This search concerned the biaxial strain in the (001) plane needed for AlGaIn2P4 (P-4m2) to reach an in-plane stress of -1.2 GPa, within 0.1 GPa. The in-plane stress was calculated with r2SCAN, using VASP. Only the settings -1, -0.5, +0.5 and +1 % were available for the runs.

The first run, at +0.5 %, gave 0.6 GPa. The result up to this point had been too high. As more stretching needs more tensile stress, -0.5 % lay on the side that should correct this, and it gave -0.6 GPa. Drawing a straight line through the last two results placed the target near -1.00 %. The closest setting available was -1 %, and it gave -1.2 GPa. That value was close enough to -1.2 GPa, and no further runs were made. In total the search took three runs.